Which of 10 crystals of space group P-43m reaches a mean nearest-neighbour distance of 2.465 Å, within 0.030 Å? We answer this with CHGNet 0.3.0 in the chgnet package, calculating one candidate at a time. We already know the mean atomic mass of every candidate, as the following table shows.

```
candidate   mean atomic mass (u)
Ta3SiC4                     77.4
Ga4Bi3P                    117.1
GaIn3As4                    89.2
InCoF4                      41.6
In4AsN3                     72.0
AlB3Sb4                     68.3
GaIn3Sb4                   112.7
Hf3TiO8                     59.3
NaLi4Ag3S4                  41.9
GaIn3Bi4                   156.3
```

Among crystals of space group P-43m, a higher mean atomic mass mostly goes with a larger mean nearest-neighbour distance, according to earlier results. The search uses this to pick candidates. GaIn3Sb4 comes first and gives a mean nearest-neighbour distance of 2.772 Å. The result exceeds the target. We pick Ta3SiC4, with a lower mean atomic mass of 77.4 u, and obtain 1.977 Å. From a straight line through the last two points, the target lies at a mean atomic mass near 99.1 u. The nearest remaining crystal, GaIn3As4 at 89.2 u, returns 2.574 Å. After three runs, the search stops with no crystal found. The results and the search rule place the mean atomic mass of the wanted crystal between 77.4 u and 89.2 u. No untried candidate lies in this interval. The nearest value comes from GaIn3As4, with 2.574 Å.